In this exercise, the pressure is varied until the volume per atom of SiGeO4 (C2/m) lies within 0.009 Å³ of 8.708 Å³. The volume per atom is calculated with rigid-ion Morse in LAMMPS. The settings that can be run are 0, 1.5, 3 and 6 GPa, and nothing in between.

The search begins at 0 GPa, which gives 8.881 Å³. So far the result is too high, and it is known that pressure lowers the volume per atom. The search therefore continues with 1.5 GPa and obtains 8.835 Å³. Taking a straight line through the last two points, the target falls at about 5.6 GPa. Running at the nearest setting, 6 GPa, gives 8.706 Å³. This result lies within the tolerance, and the search ends here.

The table below lists every run described above, in the order in which they were made.

| pressure (GPa) | volume per atom (Å³) |
|---|---|
| 0 | 8.881 |
| 1.5 | 8.835 |
| 6 | 8.706 |